The pressure at which the volume per atom of HfSn3Se8 (Cmmm) equals 24.4 Å³ within 0.1 Å³ is sought. Calculations are carried out with PBEsol in VASP 6.6.1. Runs are restricted to the settings 0, 0.5, 1 and 2 GPa.

The first run is made at 0.5 GPa and gives 25.0 Å³. The next setting is 2 GPa, since the value so far is too high and pressure lowers the volume per atom. The run with 2 GPa returns 24.4 Å³. The target is thereby met within the tolerance, so no further runs are made.